**Finding the biaxial strain in the (001) plane at which ZrO2 (Pca2_1) reaches a target strain normal to the plane**

Here the task is to tune the biaxial strain in the (001) plane until the strain normal to the plane of ZrO2 (Pca2_1) is -1.0 %, within 0.1 %. The runs are done with r2SCAN in VASP 6.6.1. The settings you can choose from are -2, -1, +1 and +2 %, and nothing in between can be run.

The calculation at -1 % comes out at 0.7 %. We move to +1 %, since the value so far is too high and a crystal that is stretched in a plane usually gets thinner across it. This run gives -0.6 %.

A straight line through the last two runs reaches the target at about +1.6 %. The nearest available setting is +2 %, which gives -1.1 %. This lies within the tolerance of the target, so no further runs are needed.